Which of 15 films with (010) faces has an ionisation energy of 7.98 eV, within 0.10 eV? I calculate the ionisation energy with PBEsol in the unnamed code, one candidate at a time. The table shows the band gap of the candidates, taken from earlier calculations.

```
candidate              crystal structure                    film  band gap (eV)
HfTiSe4(010)                          Pc                   6.5 Å           1.04
SiO2(010)                         Pna2_1                  14.1 Å           3.81
Pb7Se2S5(010)                       C2/m                   8.5 Å           0.51
Na3Ag2Cl5(010)                      Immm                  11.0 Å           2.05
CaF2(010)                           Pnma                   7.1 Å           6.68
AlGaIn2As4(010)                       Cm                   8.3 Å           1.04
K4HfCS6(010)                        Imm2                  17.0 Å           1.61
Mg2CdSeS2(010)                    Cmc2_1                   3.6 Å           2.93
Ga2HgSe2(010)                       C2/m                   9.3 Å           0.83
In4Te3O3(010)                         Cm                   8.3 Å           0.80
Sc5Al5In10Sb4N16(010)                  –  8 Å, Sb at the surface           0.92
Zn2SeS(010)                           Cm                   3.9 Å           2.63
HfSiO4(010)                         Cmmm                   9.8 Å           1.01
Ga5InP6(010)                          Cm                  17.5 Å           0.93
Na2Ag3Cl5(010)                      C2/m                   3.9 Å           2.68
```

I choose the next candidate using a trend from earlier results: in films with (010) faces, a larger band gap mostly comes with a higher ionisation energy.

First I calculate Sc5Al5In10Sb4N16(010), which gives 5.35 eV.

That is too low, so I turn to a crystal with a larger band gap: SiO2(010), whose band gap is 3.81 eV. It gives 8.03 eV.

That matches the target of 7.98 eV, and I stop after two runs.